At which biaxial strain in the (110) plane does the strain normal to the plane of SrCaRu2O6 (I-42m) reach −1.368 %, within 0.200 %? Calculations with PBEsol in the unnamed plane-wave code answer this. Each candidate setting must come from this list: -2, -1, +1 and +2 %.

A first calculation at +1 % yields −0.668 %.

The current value is too high. It is known that a crystal that is stretched in a plane usually gets thinner across it, so the search shifts to +2 % and finds −1.271 %. That meets the target of −1.368 % within the tolerance, so no further runs are needed.